Problem: at which pressure does the volume per atom of GaCuTeO (P3m1) reach 17.916 Å³, within 0.070 Å³? I answer this with PBEsol calculations in VASP. Runs are only possible at 0, 1.5, 3 and 4.5 GPa.

A first run at 0 GPa yields 18.139 Å³. So far the value is too high. From physics, pressure lowers the volume per atom. I therefore continue with 1.5 GPa, and the result is 17.776 Å³. Since 0 GPa and 1.5 GPa are adjacent settings whose results straddle the target of 17.916 Å³, and both fall outside the tolerance, no setting succeeds. I report 1.5 GPa as the closest, with 17.776 Å³, and an interpolated estimate of about 0.9 GPa.